Finding a crystal with a given mean nearest-neighbour distance among crystals of space group P6_3/mmc that contain oxygen

For 14 crystals of space group P6_3/mmc that contain oxygen, the aim was to find one with a mean nearest-neighbour distance of 2.072 Å, within 0.010 Å. The mean nearest-neighbour distance was obtained one candidate at a time, with MACE-MPA-0 in MACE 0.3.16.

For each candidate, the mean atomic mass, which was known beforehand, is given in the following table.

```
candidate   mean atomic mass (u)
AlInCd2O5                  49.62
LiGaO2                     27.17
Cs3CuO                     95.66
InFeO3                     43.73
CuScO2                     35.12
Ba3Ta2PbO9                 75.01
PbSbO2                     90.24
BaTiO3                     46.64
LuYO3                      62.37
Sc2Zn2O5                   33.41
LiInO2                     38.44
InNiO3                     44.30
Ba3SrTa2O9                 67.03
LiAgO                      43.60
```

The candidates were chosen with the help of earlier results for crystals of space group P6_3/mmc that contain oxygen, in which a higher mean atomic mass mostly goes together with a larger mean nearest-neighbour distance.

1. A value of 2.185 Å was obtained for LuYO3, the first candidate.
2. The result exceeded the target, and AlInCd2O5, whose mean atomic mass was 49.62 u, was chosen for its lower mean atomic mass. It gave 2.067 Å.

This lies within the tolerance, and the search was stopped after two runs, with this crystal as the result.